Among 15 crystals that contain bismuth, I'm looking for one whose formation energy comes to -1.2604 eV/atom, within 0.0800 eV/atom. Method: PBE in VASP 6.6.1, one candidate per run.

Each candidate's mean atomic mass is already available. The list:

```
candidate          mean atomic mass (u)
InBiSeO2 (I4mm)                    87.0
ZnSiBi2 (P3m1)                    127.9
AgBiO2 (P4mm)                      87.2
Ba2Pd4Bi3P (P4mm)                 135.8
GeBiSbS4 (I-4m2)                   75.9
DyBi2IO4 (P4/mmm)                  96.4
Bi8Te3Se3 (C2/m)                  163.7
AlGaBiSb (P3m1)                   106.9
BiNO4 (I4_1/amd)                   47.8
RuBiO3 (R3m)                       71.6
Ge2Bi2Te4S (Cm)                   122.9
LiBiSe2 (P4mm)                     93.5
InAgAu3Bi (P-6m2)                 170.4
NbBiH2O6 (R-3)                     40.0
Y2TaBiO7 (Imma)                    61.8
```

Guide for the choice: in earlier results for crystals that contain bismuth, those with a higher mean atomic mass mostly also have a higher formation energy. First candidate: AgBiO2. Its formation energy comes out at -0.5826 eV/atom. The result is above the target, so the next candidate should have a lower mean atomic mass. BiNO4 has 47.8 u and comes out at -0.3084 eV/atom. Against the rule of thumb, BiNO4 moved away from the target. Mean atomic mass is a guide, not the whole story. Since the result is too high, the next candidate has a lower mean atomic mass. This is NbBiH2O6, with 40.0 u. Its result: -1.2475 eV/atom. That matches the target of -1.2604 eV/atom, and the search is done after three runs.